Goal: find the strain along [0001] under uniaxial stress at which the minimum direct gap of Ca2PH3O6 (P-62m) reaches 1.320 eV, within 0.005 eV. Calculations with PBEsol in VASP 6.6.1. The grid of settings is fixed at 0, +1.2, +2.4 and +3.6 %, so every run has to use one of these.

Starting at 0 %: 1.289 eV.

Too low on the first run, which already used an extreme setting. The search can only continue on the opposite side. +1.2 % gives 1.322 eV. That meets the target of 1.320 eV within tolerance. Search closed after two runs.